# Search over thickness of a film with (100) faces for the mean nearest-neighbour distance of PtSi (Pnma)

This section finds, by r2SCAN calculations in the unnamed code, the thickness of a film with (100) faces at which the mean nearest-neighbour distance of PtSi (Pnma) comes within 0.0010 Å of 2.3857 Å. Calculations are available only at 5.6, 8.4, 11.2 and 13.9 Å.

The first run, at 13.9 Å, gives 2.3886 Å.

The value from the first run, taken at the outermost setting, was too high. This left one side of the range open, and 8.4 Å was tried next, with the result 2.3795 Å.

With the target between the values at 8.4 Å and 13.9 Å, the next setting is 11.2 Å, giving 2.3862 Å.

The value of 2.3862 Å at 11.2 Å lies within the tolerance, and the search ends after three runs.